### Finding the strain along [0001] under uniaxial stress that gives ZnO (wurtzite) a chosen minimum direct gap

The target is a minimum direct gap of 0.68 eV for ZnO (wurtzite), with a tolerance of 0.01 eV. Runs with PBEsol in Quantum ESPRESSO 7.5 are made at different values of the strain along [0001] under uniaxial stress until it is met. The accessible settings are limited to -1.5, 0, +1.5 and +3 %.

The first setting tried is +3 %. It gives 0.65 eV. The first run used an extreme setting, and its value was too low. Only settings on one side therefore remain. The next run uses 0 %. It gives 0.72 eV. A linear estimate based on the two most recent runs gives about +1.7 %. The nearest setting available is +1.5 %, and the result there is 0.69 eV. The target of 0.68 eV is thus met within the tolerance. The search ends after three runs.